### Finding a crystal with a chosen band gap among crystals of space group I-4

The task is to find, among 11 crystals of space group I-4, one with a band gap of 2.52 eV (within 0.10 eV). Candidates are calculated one by one using PBE in FLEUR. All structures had been relaxed with PBEsol before these calculations.

The mean atomic mass of each candidate is known in advance and listed here.

```json
[
  {"candidate": "In2CdTe4", "mean atomic mass (u)": 121.8},
  {"candidate": "AlGaCdS4", "mean atomic mass (u)": 48.2},
  {"candidate": "Zr2HfGeO8", "mean atomic mass (u)": 46.8},
  {"candidate": "YNbSi2O8", "mean atomic mass (u)": 30.5},
  {"candidate": "Ga2CdS4", "mean atomic mass (u)": 54.3},
  {"candidate": "SrCaHfRuO6", "mean atomic mass (u)": 50.3},
  {"candidate": "MgCdGe2P4", "mean atomic mass (u)": 50.7},
  {"candidate": "Ga5Sb4P", "mean atomic mass (u)": 86.7},
  {"candidate": "BaSrZrTiO6", "mean atomic mass (u)": 46.0},
  {"candidate": "CaAl2Se4", "mean atomic mass (u)": 58.6},
  {"candidate": "YNbGe2O8", "mean atomic mass (u)": 37.9}
]
```

The choice is guided by earlier results for crystals of space group I-4. There, crystals with a higher mean atomic mass mostly had a smaller band gap.

For YNbSi2O8, the first candidate, the calculation gives 2.82 eV. That is too high, so next is a crystal with a higher mean atomic mass. This is YNbGe2O8, at 37.9 u, and it gives 2.92 eV. YNbGe2O8 went the wrong way, which shows that the mean atomic mass alone does not settle it. Since the result is too high, we turn to BaSrZrTiO6, which has a higher mean atomic mass (46.0 u). It gives 2.56 eV. This crystal meets the target, and we stop.